### Strain along [100] under uniaxial stress needed for a given volume per atom in RuWN (P4/nmm)

For RuWN (P4/nmm), the aim is to locate the strain along [100] under uniaxial stress at which the volume per atom equals 11.77 Å³ within 0.01 Å³. The runs below were done with PET-OMat-S in UPET 0.3.1. Calculations for this entry are available only at -2.4, -1.2, 0, +1.2 and +2.4 %.

The search begins at 0 %, where the result is 11.64 Å³.

The value so far is too low, and since stretching a crystal usually gives it more volume, the next setting to try is +2.4 %, which gives 11.77 Å³. With this the result falls inside the tolerance, so no further runs are needed.